**Finding the biaxial strain in the (10-10) plane that gives ZrCl3 (P6_3/mcm) a chosen volume per atom**

The question is which biaxial strain in the (10-10) plane brings the volume per atom of ZrCl3 (P6_3/mcm) to 24.9 Å³, within 0.1 Å³. Calculations with PBE+D3(BJ) in GPAW 26.7.0 answer it. The available settings are -3.6, -2.4, -1.2 and 0 %. No others can be run.

First setting: -3.6 %. Result: 24.4 Å³.

The value so far is too low. It is known that stretching a crystal usually gives it more volume. This points to -2.4 %. The run there gave 24.9 Å³.

The value falls inside the tolerance. The search took two runs in all.